Looking for the biaxial strain in the (001) plane that puts the density of LiAu3 (I4/mmm) at 14.37 g/cm³ to within 0.01 g/cm³, using PBE calculations in GPAW. The available settings are limited to 0, +0.75, +1.5 and +2.25 %, and the answer must be sought among these.

We started at 0 % and got 14.52 g/cm³.

The value so far is too high. Since stretching a crystal usually lowers its density, the next run uses +1.5 %, which gives 14.37 g/cm³.

Close enough to 14.37 g/cm³, so we're done.